Which of 8 crystals with the rock-salt structure that contain carbon has a volume per atom of 12.7 Å³, to within 0.1 Å³? We calculate the volume per atom for one candidate at a time, using LAK in VASP. We can make use of the mean atomic mass, which is known for every candidate and given in this table.

```
candidate  mean atomic mass (u)
ZrC                       51.62
TaC                       96.48
HfC                       95.25
TiC                       29.94
NbC                       52.46
MoC                       53.98
VC                        31.48
GeC                       42.32
```

A helpful pattern from earlier results on crystals with the rock-salt structure that contain carbon is that a higher mean atomic mass usually comes with a larger volume per atom. We follow it when choosing.

1. The search starts with NbC, for which we obtain 11.5 Å³.
2. Since the value is too low, we look for a higher mean atomic mass. HfC has 95.25 u, and its result is 12.7 Å³.

This is within the tolerance, so this crystal is the one we were looking for.